The question is at which share of Ni replaced by Pt the lattice parameter a of YNiSb (half-Heusler) reaches 6.4982 Å, within 0.0100 Å. Calculations with SevenNet-l3i5 in SevenNet answer it. Calculations are available only at 0, 25, 50, 75 and 100 %, so the answer must be chosen from these settings.

At 100 %, the starting point, the result is 6.6246 Å.
A value above the target at the extreme first setting leaves only the settings on one side. Of these, 75 % comes next and yields 6.5644 Å.
From a linear estimate based on the last two runs, the target should lie near 48 %. The run at 50 %, the nearest available setting, gives 6.4979 Å.
The target of 6.4982 Å is thereby reached within the tolerance, after three runs in total.